### Searching crystals of space group Imm2 for a given minimum direct gap

Which of 9 crystals of space group Imm2 has a minimum direct gap of 2.073 eV, within 0.060 eV? I calculate the minimum direct gap with PBE in GPAW 26.7.0, one candidate at a time.

For each candidate, the volume per atom is known from earlier calculations and is given here.

\begin{tabular}{lr}
\hline
candidate & volume per atom (Å³) \\
\hline
Si5Ge & 21.015 \\
Si3Ge3N8 & 9.375 \\
Zr3Sn3N8 & 13.672 \\
MgZn2O3 & 12.277 \\
Al2InAs3 & 25.334 \\
Sr2ScBiO6 & 14.399 \\
LaYAl2O6 & 10.865 \\
ScPb2AsO6 & 12.671 \\
Zn4CdTe4S & 28.494 \\
\hline
\end{tabular}

Earlier results on crystals of space group Imm2 link a larger volume per atom to a smaller minimum direct gap in most cases, and I rely on that when picking candidates.

My first calculation is for ScPb2AsO6, and it gives 2.491 eV. Since the value is too high, I choose a crystal with a larger volume per atom, namely Sr2ScBiO6 at 14.399 Å³. Its result is 2.089 eV. The search ends with Sr2ScBiO6, whose value of 2.089 eV meets the target of 2.073 eV.